# Selecting from crystals that contain silicon by Fermi velocity

Target: a Fermi velocity of 11.5 ×10⁵ m/s, tolerance 0.3 ×10⁵ m/s, among 11 crystals that contain silicon. The calculations use PBE in ABINIT and treat one candidate at a time.

Earlier calculations give the mean nearest-neighbour distance of each candidate:

```
candidate  structure  mean nearest-neighbour distance (Å)
SiSn       NiAs type                               2.8503
BaSi2         I4/mmm                               2.8678
PtSi        wurtzite                               2.3468
TiNbSi2         Cmmm                               2.5838
Si2Sn         I4/mmm                               2.6809
SiGe2         I4/mmm                               2.7245
MgSiP2          P3m1                               2.2894
BaSi2         P6/mmm                               2.7774
SiPb           I-4m2                               2.9088
SiSn       CsCl type                               3.0399
WSi          WC type                               2.5268
```

The choice follows a trend seen in earlier results for crystals that contain silicon. Those with a larger mean nearest-neighbour distance mostly have a higher Fermi velocity.

The first candidate is SiSn (NiAs type), with a Fermi velocity of 9.8 ×10⁵ m/s. That is too low, so the next candidate has a larger mean nearest-neighbour distance: SiSn (CsCl type), at 3.0399 Å. It gives 13.1 ×10⁵ m/s. The linear estimate from the last two results is a mean nearest-neighbour distance of about 2.9480 Å. The nearest remaining candidate is SiPb, at 2.9088 Å, which gives 11.4 ×10⁵ m/s. This is the crystal sought. The search takes three runs in all.